Adjusting pressure to reach a target change in volume per atom in Ru (hcp)

Target for this series: a change in volume per atom of −1.1 % for Ru (hcp), within 0.1 %, by adjusting the pressure. Calculations are done with PBEsol in GPAW. It should be recorded that runs were possible at 2.5, 5, 7.5 and 10 GPa and at no other settings.

The series began at 5 GPa, with a result of −1.4 %.

As the value is too low and the direction is not yet known, a second point was calculated at 7.5 GPa. The result was −2.0 %.

The last step went in the wrong direction. The next run was made on the other side, at 2.5 GPa, and gave −0.7 %.

No available setting gives a result within the tolerance. The two settings on either side of the target of −1.1 % are 2.5 GPa and 5 GPa, and the closer of them is 5 GPa, which gave −1.4 %. Linear interpolation between their results indicates a setting of about 3.9 GPa.